Using PBE in Quantum ESPRESSO, we looked for the pressure at which the lattice parameter a of MoC (WC type) equals 2.9065 Å to within 0.0010 Å. Runs are only possible at the following settings: 0, 2.5, 5 and 10 GPa.

The search begins at 0 GPa, where the value is 2.9136 Å.
Our current value is too high. Physics points the way here: pressure usually shortens the lattice parameters. Following that, we moved to 2.5 GPa and obtained 2.9061 Å.
This meets the tolerance, and the search is finished.
An interpolation between the runs places the exact value of 2.9065 Å at about 2.37 GPa.